Which pressure gives InTe (rock salt) a maximum zone-centre phonon frequency without LO shift of 119 cm⁻¹, within 1 cm⁻¹? Runs with PBEsol in VASP settle it. The available settings are 0, 1.5, 3 and 6 GPa, and no others can be run.

At 0 GPa the result is 90 cm⁻¹.

Starting at the extreme setting left a value that is too low. Every remaining setting lies on one side. The next run uses 1.5 GPa and gives 98 cm⁻¹.

A linear estimate from the last two runs puts the target near 5.4 GPa. The closest setting, 6 GPa, gives 118 cm⁻¹.

This is within the tolerance of the target, so the search ends.